We screen 16 crystals that contain germanium for a volume per atom of 13.887 Å³, allowing 0.600 Å³, with sequential PET-OMAD-S calculations in UPET. We list the known mean atomic mass of the candidates below.

| candidate | mean atomic mass (u) |
|---|---|
| TiMoSiGe (P-6m2) | 61 |
| Si4Ge5Sn (R3m) | 59 |
| MoGe (P2_13) | 84 |
| CaMg7Ge4 (P-43m) | 42 |
| Li13Ge5 (P-3m1) | 25 |
| CdAuGe8 (Cmmm) | 89 |
| Zr2HfTiSi3Ge (Pm) | 71 |
| Ca5Ge3H (I4/mcm) | 47 |
| ZrSiGeN4 (Cm) | 35 |
| Si4GeSn2C5 (Cm) | 40 |
| Si5Ge2C3 (C2) | 32 |
| Ge3Sn2Te2Se3 (R3m) | 95 |
| Y2Al2SiGe (C2/m) | 55 |
| Sr5Ge3H (I4/mcm) | 73 |
| GeSn (Pmna) | 96 |
| VGe2Sb (R3m) | 79 |

Among crystals that contain germanium, earlier results indicate that the mean atomic mass and the volume per atom mostly rise together, with a higher mean atomic mass pointing to a larger volume per atom. This guides the search.

1. Our first calculation, for GeSn, gives 28.301 Å³.
2. The value exceeds the target. We therefore choose Si5Ge2C3, whose mean atomic mass is lower at 32 u, and obtain 13.768 Å³.

With this result inside the tolerance, the search identifies this crystal and concludes after two runs.